**Uniaxial strain along z as a means to set the shortest interatomic distance of CuAu (P4/mmm)**

This section finds the uniaxial strain along z at which CuAu (P4/mmm) has a shortest interatomic distance of 2.681 Å, within 0.002 Å. The runs use PBEsol in the unnamed code. Values can be obtained at -2.5, -2, -1, -0.5, 0, +0.5, +1, +2 and +3 %, but not in between.

Starting at +3 %, the value is 2.717 Å. The next run uses 0 % and gives 2.680 Å. This choice follows from the last result, which was too high, and from the fact that stretching a crystal usually moves its atoms apart. With this, the target is reached. Two runs were needed in total. Between the runs, an interpolation gives +0.081 % as the setting for exactly 2.681 Å.